We seek the thickness of a hydrogen-capped film with (10-10) faces at which the ionisation energy of SiC (wurtzite) equals 4.981 eV to within 0.006 eV. The calculations use PBE as implemented in Quantum ESPRESSO. Runs are limited to 5.4, 8, 10.7 and 13.4 Å, and no intermediate settings are available.

At 10.7 Å, the starting point, the result is 4.946 eV.

This is too low, and a single run does not show which way to go, so a second run is made at 13.4 Å. It gives 4.931 eV.

The direction was wrong, so the search continues on the other side, at 8 Å. It yields 4.979 eV.

With this, the target of 4.981 eV is met within the tolerance, and the search stops here.